**Finding a crystal with a chosen effective electron mass among crystals that contain yttrium**

This entry searches 11 crystals that contain yttrium for an effective electron mass of 0.44 mₑ. A deviation of 0.02 mₑ is accepted. Each candidate is calculated in turn with PBE in CP2K.

The table below lists one value per candidate. That value is the band gap, taken from earlier calculations.

| candidate | structure | band gap (eV) |
|---|---|---|
| LuY2Bi3O9 | P31m | 2.08 |
| LaYCl6 | P-6 | 4.17 |
| La2YAlO6 | P3m1 | 2.63 |
| Ca2YInTe5 | P2_1 | 0.78 |
| Y2HfGeO7 | Cm | 4.26 |
| YTaO4 | I4_1/amd | 4.44 |
| YInTe3 | Cc | 0.56 |
| Y3ScAl6In2N12 | P31m | 1.85 |
| YScAlN3 | C2/m | 0.39 |
| Y3C2I | P-3m1 | 0.33 |
| LaYCu2O4 | C2/m | 2.62 |

Among crystals that contain yttrium, a larger band gap mostly goes with a larger effective electron mass. This rule comes from earlier results. It is used to pick the next candidate.

1. For Y3ScAl6In2N12, the first candidate, the effective electron mass is 0.26 mₑ.
2. A result that is too low calls for a larger band gap. The candidate La2YAlO6 has 2.63 eV. It yields 0.59 mₑ.
3. The linear estimate from the last two results is a band gap of roughly 2.28 eV. LuY2Bi3O9, with 2.08 eV, is the closest of those left, and its result is 0.43 mₑ.

This is the crystal sought. The search stops after three runs.